**Finding a crystal with a set density of states near the Fermi level among crystals of two elements**

Search over 8 crystals of two elements for a density of states near the Fermi level of 0.55 states/eV per atom, to within 0.03 states/eV per atom. Calculations: PBEsol+U in VASP, one crystal at a time. All crystal structures had first been relaxed with PBEsol. Each candidate's mean atomic mass, known beforehand, is listed below.

```
candidate,structure,mean atomic mass (u)
ErTa,WC type,174.1
Gd2C,R-3m,108.8
VO2,rutile,27.6
CrO2,P4_2/mnm,28.0
WO2,P4_2/mnm,71.9
CuF2,rutile,33.8
FeF2,rutile,31.3
ErNb,WC type,130.1
```

For crystals of two elements, a higher mean atomic mass has mostly gone with a higher density of states near the Fermi level in earlier results. This guides the choice here. For ErNb, taken first, the calculated density of states near the Fermi level is 1.20 states/eV per atom. Since the last result is too high, tried FeF2 (a lower mean atomic mass, 31.3 u) and got 0.45 states/eV per atom. Linear estimate from the last two results: target near a mean atomic mass of 44.5 u. Closest remaining candidate is CuF2 (33.8 u). Result: 0.55 states/eV per atom. This is the crystal sought (target 0.55 states/eV per atom). Search stopped after three runs.